### Which strain along [001] under uniaxial stress gives LaRu4P12 (Im-3) the wanted mean nearest-neighbour distance

To find the strain along [001] under uniaxial stress at which the mean nearest-neighbour distance of LaRu4P12 (Im-3) is 2.3530 Å, within 0.0005 Å, I ran a series of calculations with r2SCAN in the unnamed plane-wave code. Runs are possible only at -1, -0.5, 0, +0.5 and +1 %, so that is the set of settings to choose from.

At +1 %, the first calculation came out at 2.3596 Å.

The value so far was too high, and since stretching a crystal usually moves its atoms apart, the next setting had to lie on the side that corrects this. I chose 0 %, which gave 2.3571 Å.

This was in the right direction but still short, so I continued to -0.5 % and got 2.3532 Å.

Since this lies within the tolerance, the search was complete after three runs.